Tuning the density of Ti4Al7Co (Imm2) by biaxial strain in the (001) plane

For Ti4Al7Co (Imm2), the biaxial strain in the (001) plane is sought that gives a density of 4.10 g/cm³ to within 0.02 g/cm³. Each setting is evaluated with AM05 in SIESTA. Runs can be carried out at -4.5, -3, -1.5 and 0 %, and at no other settings.

The search begins at 0 %, where the result is 4.06 g/cm³. As the result is too low and stretching a crystal usually lowers its density, the search moves to −1.5 %. That run gives 4.15 g/cm³. The target 4.10 g/cm³ falls between the results for −1.5 % and 0 %, which are adjacent settings. Both miss the tolerance. Closest: 0 %, at 4.06 g/cm³. A straight line between the two results crosses the target near −0.7 %.